This entry tracks a search for the pressure that brings the effective electron mass of AsCl5 (C2/m) to 0.607 mₑ, within 0.008 mₑ, using TASK calculations in GPAW. Be aware that the structures were not relaxed with the same method. The relaxation was done earlier with HSE06+D3. Bear in mind that we can only look at 0, 0.5, 1, 1.5 and 2 GPa, since those are the settings for which runs can be done here.

A first calculation at 0 GPa yields 0.763 mₑ.
The first run sat at one end of the available settings and its value came out too high. That leaves only the settings on one side, so the next run uses 1 GPa, which gives 0.668 mₑ.
A straight line through the last two runs reaches the target at about 1.64 GPa. The nearest available setting is 1.5 GPa, which gives 0.632 mₑ.
From the last two runs, a linear estimate places the target at about 1.85 GPa. At 2 GPa, the closest available setting, the result is 0.605 mₑ.
The search is finished: the result lies within the tolerance, reached in four runs.

For reference, here are the runs from this entry in the order in which they were done.

```
pressure (GPa)	electron mass (mₑ)
0	0.763
1	0.668
1.5	0.632
2	0.605
```